Goal: a mean nearest-neighbour distance of 2.2260 Å for Zr5TiN6 (C2/m), within 0.0010 Å, by choice of strain along [001] under uniaxial stress. The runs are done with LDA in CP2K 2026.2. The calculations can be set up for the following settings and no others: 0, +1.5, +3 and +4.5 %.

A first run at 0 % returns 2.2063 Å. So far the result is too low. We know that stretching a crystal usually moves its atoms apart. This points to +1.5 % as the next setting, which gives 2.2143 Å. A straight line through the last two runs reaches the target at about +3.7 %. The nearest available setting is +3 %, which gives 2.2213 Å. From the last two runs, a linear estimate gives roughly +4.0 %. The nearest setting is +4.5 %, with a result of 2.2259 Å. The deviation from the target of 2.2260 Å is within the tolerance, so no further runs are needed.